Calculations with LAK in VASP are used to find which of 14 crystals that contain ruthenium has a net spin moment per atom of 1.4 μB. Candidates are taken one by one, and a deviation of up to 0.1 μB is accepted. The structures come from an earlier relaxation with PBE. For each candidate, the density of states near the Fermi level is already known from previous calculations. The table lists these values.

| candidate | structure | DOS within 0.2 eV of the Fermi level (states/eV per atom) |
|---|---|---|
| Y2AlRuO6 | Fm-3m | 0.274 |
| NbRuO4 | Cmmm | 0.340 |
| FeNi4Ru3 | R-3m | 0.857 |
| CoAgRu2 | Pmmm | 0.587 |
| Co2PdRuGe2 | P-6m2 | 1.009 |
| Co7Ru | Cmm2 | 0.685 |
| Mn6PtRuN2 | P4/mmm | 0.703 |
| NaLaRu2O6 | I-42m | 0.271 |
| Fe2Ni3Pd2Ru | Pmm2 | 0.481 |
| BaSrRu2O6 | P4/mmm | 0.253 |
| TaRuGePbO6 | F-43m | 0.291 |
| FeRu | Cmmm | 0.567 |
| GaNi2Ru | Heusler | 0.670 |
| AlCoRu | I4mm | 0.602 |

Earlier results for crystals that contain ruthenium show that those with a higher density of states near the Fermi level mostly have a larger net spin moment per atom. This guides the choice of the next candidate. TaRuGePbO6 is calculated first. The result is 0.1 μB. Too low. The search moves to a higher density of states near the Fermi level and takes Mn6PtRuN2 (0.703 states/eV per atom). Its result is 2.0 μB. Joining the last two results by a straight line suggests a density of states near the Fermi level of about 0.573 states/eV per atom. FeRu, at 0.567 states/eV per atom, is the nearest remaining candidate and gives 2.2 μB. For FeRu the value went the wrong way, contrary to the rule of thumb. The density of states near the Fermi level alone does not decide the outcome, and the search continues. Since the value is too high, NbRuO4 is chosen next for its lower density of states near the Fermi level, 0.340 states/eV per atom. It gives 0.2 μB. A linear estimate through the last two points gives a density of states near the Fermi level of about 0.476 states/eV per atom. The nearest candidate still untried is Fe2Ni3Pd2Ru, at 0.481 states/eV per atom, and it gives 1.4 μB. That matches the target of 1.4 μB, so this is the crystal sought. The search stops here.